# A crystal with a given maximum zone-centre phonon frequency without LO shift among crystals that contain lanthanum

This section looks for a maximum zone-centre phonon frequency without LO shift of 800.52 cm⁻¹ among 14 crystals that contain lanthanum, with a tolerance of 30.00 cm⁻¹. Calculations use PET-OMat-S in UPET 0.3.1 and are done one by one.

The following table gives the volume per atom of every candidate. The values come from earlier calculations.

| candidate | volume per atom (Å³) |
|---|---|
| LaPd2Si (R-3m) | 20.382 |
| LaOs3Pb2 (P6/mmm) | 21.371 |
| LaMn4In8 (I4/mmm) | 19.308 |
| LaTaVO6 (P312) | 13.716 |
| LaZrTaO6 (P312) | 14.655 |
| LaMgBN (P4/nmm) | 15.864 |
| LaTaPb2O6 (Pmm2) | 18.126 |
| LaNi2SiPb (I4mm) | 19.318 |
| SrLaNi2S6 (Fm-3m) | 19.003 |
| LaTaZn2N4 (I-4m2) | 13.479 |
| La3Sn (Cu3Au type) | 32.039 |
| LaTaP2Cl2 (R-3m) | 23.190 |
| La2MoO6 (P-31m) | 14.882 |
| LaInRh2Bi (I4mm) | 23.581 |

Earlier results for crystals that contain lanthanum show that those with a larger volume per atom mostly have a lower maximum zone-centre phonon frequency without LO shift. This guides the choice.

LaTaP2Cl2 is calculated first. The maximum zone-centre phonon frequency without LO shift is 373.66 cm⁻¹. The result falls short of the target. We move to LaMgBN, with a smaller volume per atom of 15.864 Å³, and get 1082.68 cm⁻¹. From a straight line through the last two points, the target lies near a volume per atom of 18.779 Å³. We take SrLaNi2S6, at 19.003 Å³, and get 378.79 cm⁻¹. A straight line through the last two results puts the target at a volume per atom of about 17.122 Å³. Of those left, LaTaPb2O6 is nearest, with 18.126 Å³. It gives 816.40 cm⁻¹. This meets the target of 800.52 cm⁻¹. The search ends here.